This search looks for the pressure that gives Zr3Ag3Hg2 (Pmm2) a lattice parameter a of 4.87 Å, within 0.01 Å. All runs use PBEsol in the unnamed plane-wave code. Runs can only be done at the following settings: 0, 2, 4 and 8 GPa.

At 0 GPa, the first calculation gives 4.96 Å.

Given that pressure usually shortens the lattice parameters, and with the last value too high, the search moves on to 2 GPa. That run gives 4.93 Å.

The step helped but did not get us there, so we push on to 4 GPa, which gives 4.91 Å.

A linear estimate from the last two runs gives about 8.0 GPa. The nearest setting we can use is 8 GPa, and it gives 4.87 Å.

This is close enough to the target of 4.87 Å, which ends the search after four runs.